**Determination of the strain along [1-100] under uniaxial stress at which SiC (P6_3mc) reaches a target uniaxial stress**

Objective: find the strain along [1-100] under uniaxial stress at which the uniaxial stress of SiC (P6_3mc) reaches 7.4 GPa within 0.7 GPa. Each run is a PET-OMAD-S calculation in UPET. Runs are available only at the following settings: -1.6, -0.8, +0.8 and +1.6 %.

Starting at −0.8 %, the result is −3.7 GPa. Because more stretching needs more tensile stress, and the value obtained so far is too low, the search moves to +1.6 %. This run gives 6.9 GPa. The search is terminated: the tolerance is satisfied after two runs.